The task is to find the strain along [010] under uniaxial stress at which the mean nearest-neighbour distance of Ba3HfTi2O9 (Pmm2) reaches 2.1325 Å, within 0.0006 Å. We answer this with PBE calculations in VASP 6.6.1. You can pick from -1.6, -0.8, 0, +0.8 and +1.6 %, and no other settings are possible for the runs.

Starting at 0 %, we obtain 2.1294 Å.

We know that stretching a crystal usually moves its atoms apart. With the current value too low, that points towards +1.6 %, and the run there gives 2.1351 Å.

Drawing a straight line through the last two results, the target lies near +0.87 %. The nearest available setting, +0.8 %, gives 2.1323 Å.

That falls within the tolerance, so the search is finished.